Screening crystals that contain lutetium by volume per atom

Our target is a volume per atom of 11.96 Å³, within 0.40 Å³, among 12 crystals that contain lutetium. The volume per atom is calculated one crystal at a time with PBE in VASP.

We start from the known mean atomic mass of each candidate:

```
candidate,structure,mean atomic mass (u)
LuMnAg2O4,C2/m,63.7
LuNiSn,Pnma,117.5
LuGa2InO6,R3,52.5
Lu2HfSiO7,Cm,60.8
La3LuO6,P3m1,68.8
LuGa3Te4,I422,111.8
Lu3GaFe6Ni2,P6_3/mmc,87.3
LuCd3Ni,Pm-3m,114.2
LuIn3O6,R3,61.5
LuY2ScO6,P3m1,49.4
LuGaSn,Imma,121.1
Lu2CrAl3,P6_3/mmc,80.5
```

For crystals that contain lutetium, earlier results suggest a simple rule: a higher mean atomic mass mostly means a larger volume per atom. We follow it here.

The first candidate is LuNiSn, and its volume per atom comes out as 19.49 Å³.

Above the target, so we choose La3LuO6, whose mean atomic mass of 68.8 u is lower, and obtain 15.64 Å³.

Since the result is above the target, we pick LuGa2InO6, with a lower mean atomic mass of 52.5 u. Result: 11.76 Å³.

So this is the crystal we wanted, and the search ends here.